Using rev-vdW-DF2 in CP2K 2026.2, candidates from 9 crystals of space group R3 are calculated one after another to find a band gap of 1.38 eV, within 0.04 eV. Before these calculations, all structures were relaxed with PBE.

For every candidate, the known mean atomic mass is given in the following table.

\begin{tabular}{lr}
\hline
candidate & mean atomic mass (u) \\
\hline
TaSi5C6 & 33 \\
ZrAg2WS6 & 68 \\
HfAg2WS6 & 77 \\
TiSi5C6 & 22 \\
Zr3Ge3N8 & 43 \\
Ga2InN3 & 49 \\
Ge3Sn3N8 & 49 \\
TiAg2WS6 & 64 \\
HfSi5C6 & 33 \\
\hline
\end{tabular}

In earlier results for crystals of space group R3, the band gap is mostly smaller where the mean atomic mass is higher. This is used to choose the next candidate.

A first calculation, for HfAg2WS6, yields a band gap of 0.25 eV. Too low. Next comes Zr3Ge3N8, whose mean atomic mass is lower, at 43 u, and its result is 1.16 eV. This is too low, so a crystal with a lower mean atomic mass is next: HfSi5C6, with 33 u. It gives 1.36 eV. That value lies close enough to 1.38 eV, and this crystal ends the search after three runs.